This search aims to find which of 12 crystals of space group I-42d reaches a transverse speed of sound of 1.748 km/s, to within 0.090 km/s. The calculations use PET-MAD-S 1.6 in UPET, one crystal after another. What is known beforehand is the mean atomic mass of each crystal, listed in the table below.

```
candidate  mean atomic mass (u)
NaBO2                     16.45
TlCuTe2                  130.78
TlAgSe2                  117.55
CuSiP2                    38.39
Hf2SiN4                   63.01
BeSnP2                    47.42
TlAgS2                    94.09
GaAgTe2                  108.20
AgInTe2                  119.47
SiPbC2                    64.83
GaCuTe2                   97.12
CaLa2Se4                  90.54
```

In earlier calculations on crystals of space group I-42d, a higher mean atomic mass has mostly been accompanied by a lower transverse speed of sound, which gives the search a sensible direction.

The first candidate is TlAgSe2, and its transverse speed of sound comes out at 1.289 km/s. The result falls short, which calls for a crystal with a lower mean atomic mass. The choice falls on GaAgTe2, at 108.20 u, and the calculation gives 1.693 km/s. That falls inside the tolerance, so this is the crystal the search set out to find.